At what biaxial strain in the (0001) plane does the minimum direct gap of Bi2O3 (P31c) come to 2.367 eV (within 0.020 eV)? To find out, we ran DSH calculations in VASP 6.6.1. The crystal structures had been relaxed with PBEsol before these calculations. Only a fixed set of settings is available for runs, namely -3.6, -2.4, -1.2 and 0 %.

The first result, at 0 %, is 2.723 eV.
The first run already used the setting at one end of the range, and the result came out too high. That leaves only the settings on one side, so the next run uses -2.4 %, which gives 2.560 eV.
Going further in the same direction, the run at -3.6 % gives 2.375 eV.
That lands within the tolerance, so we are done after three runs.